The thickness of a film with (10-10) faces is sought at which KAgBr2 (P-3m1) has a band gap of 2.34 eV (tolerance 0.02 eV). Runs are done with PW91 in SIESTA 5.4.2. Calculations are restricted to the settings 3.7, 7.3, 11 and 14.7 Å.

The initial calculation is made at 7.3 Å and returns 2.52 eV. Above target. A run at 14.7 Å is added to determine the direction and returns 2.25 eV. With the target bracketed by 7.3 Å and 14.7 Å, the intermediate setting 11 Å is chosen. It gives 2.34 eV. This is within tolerance of the target, and the search ends.